Sequential SevenNet-l3i5 calculations in SevenNet 0.13.0 are used to identify, among 11 tin-doped crystals, a crystal with a substitution energy of 3.82 eV within 0.20 eV.

Earlier calculations give the change in volume per atom of each candidate:

| candidate | crystal structure | defect | change in volume (%) |
|---|---|---|---|
| AlInSbP | R3m | Sn-doped, cell of 28 atoms | 2.9 |
| GaAlP2 | P3m1 | Sn-doped, cell of 36 atoms | 2.1 |
| TiNb3N4 | P-6m2 | Sn-doped, cell of 32 atoms | 1.3 |
| Si3Ge3N8 | Pm | Sn-doped, cell of 28 atoms | 4.6 |
| ScAlBi2O6 | R-3 | Sn-doped, cell of 40 atoms | -0.4 |
| BaCu4As2 | R-3m | Sn-doped, cell of 28 atoms | 1.9 |
| Sc2Ge2O7 | C2/m | Sn-doped, cell of 33 atoms | 2.0 |
| AgSbO3 | Fd-3m | Sn-doped, cell of 40 atoms | 0.2 |
| HfTi3C2N2 | P4/mmm | Sn-doped, cell of 32 atoms | 2.1 |
| AlInAsP | R3m | Sn-doped, cell of 28 atoms | 0.0 |
| Hf2TiCN2 | P-3m1 | Sn-doped, cell of 24 atoms | 2.7 |

Among tin-doped crystals, previous calculations indicate that those with a larger change in volume per atom mostly have a higher substitution energy, which is used to select the next candidate.

1. The first candidate, Sn-doped BaCu4As2, gives a substitution energy of 0.50 eV.
2. The last value lies below the target. Moving to a larger change in volume per atom, Sn-doped Si3Ge3N8 (4.6 %) is calculated, and 3.91 eV is obtained.

This crystal meets the criterion. The search ends after two runs.